**Effect of pressure on the volume per atom of TaSiC2 (P6_3mc)**

Calculations with r2SCAN in the unnamed plane-wave code locate the pressure that brings the volume per atom of TaSiC2 (P6_3mc) to 11.95 Å³, within 0.03 Å³. Values exist only at 0, 3, 6, 9 and 12 GPa, with no intermediate settings.

A first calculation at 12 GPa yields 11.65 Å³. The value so far is too low. Since pressure lowers the volume per atom, the next run uses 9 GPa, which gives 11.79 Å³.

By a straight line through the two latest runs, the target lies at about 5.6 GPa, so 6 GPa is next, giving 11.94 Å³. This meets the target within the tolerance and concludes the search.